Using PBEsol in Elk 10.4.9, I vary the biaxial strain in the (001) plane until the band gap of SrF2 (fluorite) is 6.456 eV to within 0.009 eV. All geometries come from an earlier relaxation with PBE. The settings open to me are 0, +0.5, +1 and +1.5 %, and nothing else.

The first run, at 0 %, gives 6.650 eV. My starting point was already at the end of the range, and the result there was too high. That leaves only one direction to go, so the next run was +1 %, which gave 6.526 eV. The linear estimate from the last two runs is about +1.56 %. I used +1.5 %, the closest setting, and got 6.462 eV. Close enough to 6.456 eV. Search done.